The biaxial strain in the (010) plane at which TaNbO5 (Pmn2_1) reaches a target strain normal to the plane

We look for the biaxial strain in the (010) plane that brings the strain normal to the plane of TaNbO5 (Pmn2_1) to 1.0 % within 0.1 %, calculating with PET-MAD-S 1.6+D3(BJ) in UPET. Calculations are available only at the following settings: -1.5, -0.75, +0.75 and +1.5 %.

Run 1 is made at +0.75 %. It gives -0.4 %.
The present result is too low, and a crystal that is stretched in a plane usually gets thinner across it. This points to -0.75 % as the next setting. There the value comes out at 0.5 %.
Assuming a straight-line dependence through the last two runs, the target would be met at about -1.58 %. At -1.5 %, the nearest available setting, the result is 1.0 %.
This value satisfies the tolerance, so the protocol stops at this point.